Searching among crystals of space group C2/c that contain fluorine for a crystal with a chosen volume per atom

Among 10 crystals of space group C2/c that contain fluorine, one with a volume per atom of 13.89 Å³ within 0.09 Å³ is sought. The calculations use PBE+U in VASP, one candidate at a time. Each candidate comes with a known mean atomic mass, listed here.

```
candidate  mean atomic mass (u)
CaMnInF7                   34.3
CaFeCuF7                   29.2
VBiO2F2                    55.0
LiV2F7                     24.2
Tl2FeF5                    69.9
BaMnInF7                   44.0
MnAsO2F2                   33.3
BaYNiF7                    41.8
SrMnInF7                   39.0
VAg2F5                     45.2
```

The choice of candidates draws on earlier results for crystals of space group C2/c that contain fluorine, in which those with a higher mean atomic mass mostly show a larger volume per atom.

For the first candidate, VAg2F5, the volume per atom comes out at 14.97 Å³. Since the result is above the target, SrMnInF7 is chosen next for its lower mean atomic mass of 39.0 u. Its result is 14.38 Å³. From the last two results, a straight line points to a mean atomic mass of about 33.9 u. Closest to that is CaMnInF7, with 34.3 u, which gives 15.43 Å³. That is further from the target than before, so the mean atomic mass of CaMnInF7 did not predict it well. The search continues. Since the result is too high, LiV2F7 is chosen next for its lower mean atomic mass of 24.2 u, and it gives 12.10 Å³. Next, CaFeCuF7 is chosen, since its mean atomic mass of 29.2 u lies nearest to the 29.6 u given by a straight line through the last two results. It gives 13.83 Å³. Here the result is within the tolerance around the target 13.89 Å³, so this is the crystal sought.